**Screening crystals that contain tin for a target elastic constant C12**

Among 13 crystals that contain tin, I look for one whose elastic constant C12 is 159 GPa within 5 GPa. Each candidate gets its own PBEsol calculation in VASP. The table gives the mean nearest-neighbour distance of each candidate, taken from earlier calculations.

| candidate | structure | mean nearest-neighbour distance (Å) |
|---|---|---|
| ZrSnPb2O6 | P4/mmm | 2.211 |
| SnPbSe2 | R-3m | 2.997 |
| NaSn3 | Cu3Au type | 3.308 |
| GeSn3O8 | R-3 | 1.975 |
| MgCdSn2O6 | R3 | 2.072 |
| Sn3TeSeS | P3m1 | 2.955 |
| CdSn3S4 | Pm-3m | 2.829 |
| TiSnS4 | I-4 | 2.288 |
| Na2MoSnO6 | R-3 | 2.012 |
| GeSn | zinc blende | 2.655 |
| GaSn2 | fluorite | 2.941 |
| RbSnI3 | cubic perovskite | 3.328 |
| TiFe2Sn | Heusler | 2.580 |

The choice follows what earlier results show for crystals that contain tin, namely that the elastic constant C12 tends to fall as the mean nearest-neighbour distance rises.

My first run is for ZrSnPb2O6, and the result is 134 GPa. That is too low, so I take a crystal with a smaller mean nearest-neighbour distance next: Na2MoSnO6, whose mean nearest-neighbour distance is 2.012 Å. It gives 89 GPa. With Na2MoSnO6 the result went the wrong way, which shows that the mean nearest-neighbour distance is not the only factor. I carry on. Since the result is below the target, I picked GeSn3O8, whose mean nearest-neighbour distance is smaller, at 1.975 Å. It came out at 161 GPa. That matches the target of 159 GPa within the tolerance, and I stop after three runs.